Search over pressure for a specified lattice parameter c of Ni2SeS (P-6m2)

At what pressure does Ni2SeS (P-6m2) have a lattice parameter c of 5.082 Å, within 0.003 Å? This is determined by calculation, using PBEsol in VASP 6.6.1. Calculations can only be run at the following settings: 0, 1.5, 3 and 4.5 GPa.

At 0 GPa the result is 5.118 Å.

With the current result too high, the search moves to 1.5 GPa, because pressure usually shortens the lattice parameters. The new value is 5.100 Å.

The last two runs, joined by a straight line, point to about 3.0 GPa. The run at 3 GPa, the nearest available, gives 5.082 Å.

The value falls within tolerance, which concludes the search after three runs.